### Step by step: reaching a chosen in-plane stress in Si2GeO6 (C222) by changing the biaxial strain in the (001) plane

Using rigid-ion Morse in LAMMPS, we calculate the in-plane stress of Si2GeO6 (C222) at several settings of the biaxial strain in the (001) plane, looking for the one that gives 1.90 GPa within 0.30 GPa. Runs are available at -2, -1, +1 and +2 % and at no other settings.

The first run, at +1 %, gives 1.29 GPa.
A value that is too low can be corrected with some basic physics: more stretching needs more tensile stress. So we move to +2 %. This gives 2.55 GPa.
No setting reaches the target within the tolerance. The target of 1.90 GPa lies between the results for the neighbouring settings +1 % and +2 %, but neither result is close enough. The closest is +1 %, with 1.29 GPa. A straight line between the two results reaches the target at about +1.5 %.